Which of 10 crystals of space group I4/m that contain oxygen comes to a minimum direct gap of 3.25 eV, within 0.09 eV, was determined through successive SCAN calculations in VASP, one candidate per run. Before the calculations, the structures were relaxed with PBEsol.

Each candidate's mean atomic mass, which is known in advance, appears in the following table.

| candidate | mean atomic mass (u) |
|---|---|
| Sr2ZrPbO6 | 57.0 |
| PbZrO3 | 69.3 |
| Sr2HfSnO6 | 56.8 |
| Sr2HfTiO6 | 49.8 |
| Sr2ZrSnO6 | 48.1 |
| PbTiO3 | 60.6 |
| Ba2ZrPbO6 | 66.9 |
| SnO2 | 50.2 |
| Sr2TaGaO6 | 52.2 |
| Sr2TiSnO6 | 43.8 |

Earlier results for crystals of space group I4/m that contain oxygen show that those with a higher mean atomic mass mostly have a smaller minimum direct gap, and this trend guided the choice.

1. A calculation for SnO2, the first candidate, yields 2.60 eV.
2. As the value is below the target, Sr2TiSnO6 is chosen next for its lower mean atomic mass of 43.8 u, and it gives 3.53 eV.
3. The straight line connecting the two most recent results reaches the target at a mean atomic mass of about 45.7 u, so Sr2ZrSnO6, with 48.1 u, is calculated next. It gives 4.83 eV.
4. With Sr2ZrSnO6, the result moved away from the target despite the rule of thumb, a sign that the mean atomic mass does not account for everything. As the value is above the target, Sr2HfTiO6 is chosen next for its higher mean atomic mass of 49.8 u, and it gives 3.26 eV.

This crystal is therefore the one that was sought, and the search ended there.